**Tuning the mean nearest-neighbour distance of Ta2AsP (Imm2) by biaxial strain in the (001) plane**

For Ta2AsP (Imm2), the biaxial strain in the (001) plane is sought at which the mean nearest-neighbour distance equals 2.5175 Å to within 0.0010 Å. The runs are done with PBEsol in VASP. The available settings are limited to -3, -2, -1 and 0 %.

The search starts at -3 %, which gives 2.5096 Å. It is known that stretching a crystal usually moves its atoms apart. The value so far being too low, -2 % was chosen next and gave 2.5179 Å. This meets the target of 2.5175 Å within the tolerance, and the search stops after two runs.